Which crystal has a volume per atom of 28.963 Å³, within 0.700 Å³? There are 13 crystals of four elements to choose from. We calculate the volume per atom for one at a time, with PBE in GPAW 26.7.0.

Each candidate comes with a known mean atomic mass, shown in the table.

| candidate | mean atomic mass (u) |
|---|---|
| HfTiTa2Si4 (Pmm2) | 88 |
| LaAl2BiO6 (R3) | 50 |
| SrHfCO (R3m) | 74 |
| Y2GaIn2As (Amm2) | 92 |
| Ti6AlSiC4 (P-6m2) | 33 |
| GeSnSb4Se8 (Cm) | 94 |
| AlIn3SbAs3 (Amm2) | 90 |
| Au7Pd3Sn2Bi3 (P3m1) | 171 |
| NbSi3Ge2C2 (P3m1) | 43 |
| Ta4Nb4P7C (Imm2) | 83 |
| Cs2Cd3As2Se (P6/mmm) | 104 |
| HgSnTeSe (Ima2) | 131 |
| MgZrAl2O6 (R32) | 27 |

Earlier results for crystals of four elements show that those with a higher mean atomic mass mostly have a larger volume per atom. We use this to choose the next candidate. For Ta4Nb4P7C, the first candidate, we get 15.476 Å³. This is too low. So we pick a crystal with a higher mean atomic mass: HgSnTeSe, with 131 u. It gives 29.754 Å³. Too high. We move to a lower mean atomic mass and choose Cs2Cd3As2Se (104 u). This gives 61.368 Å³. For Cs2Cd3As2Se the value moved the wrong way. The rule of thumb fails here. The mean atomic mass alone does not decide the result. We continue. We are too high. A crystal with a lower mean atomic mass should help. HfTiTa2Si4 has 88 u and gives 16.310 Å³. By a linear estimate, the target needs a mean atomic mass of about 92 u. The nearest crystal left is Y2GaIn2As, with 92 u. Its value is 23.463 Å³. Too low. We move to a higher mean atomic mass and choose GeSnSb4Se8 (94 u). This gives 29.132 Å³. This crystal meets the target of 28.963 Å³. We stop after six runs.